**Which of the crystals of two elements has the mean nearest-neighbour distance we are after?**

Which of 12 crystals of two elements has a mean nearest-neighbour distance of 2.8477 Å, within 0.0600 Å? We calculate the mean nearest-neighbour distance with r2SCAN in GPAW, one candidate at a time. Each candidate comes with a known mean atomic mass, shown in this table.

```
candidate	mean atomic mass (u)
InCl (CsCl type)	75
NbAg (P4/nmm)	100
TiSe2 (I4_1/amd)	69
TlBr (CsCl type)	142
Hg4Pt (Im-3m)	199
GeO2 (P3_121)	35
GeO2 (P6_222)	35
HfRe2 (P6_3/mmc)	184
LaP (rock salt)	85
AlMo3 (Immm)	79
SiC (rock salt)	20
SrF2 (fluorite)	42
```

We pick candidates with one trend in mind. In earlier results for crystals of two elements, a higher mean atomic mass mostly came with a larger mean nearest-neighbour distance.

Our first run is for SiC, which gives 2.0212 Å. The value is too low, so we choose NbAg, which has a higher mean atomic mass of 100 u. The calculation gives 2.8296 Å. That is close enough to the target of 2.8477 Å, so the search ends with this crystal after two runs.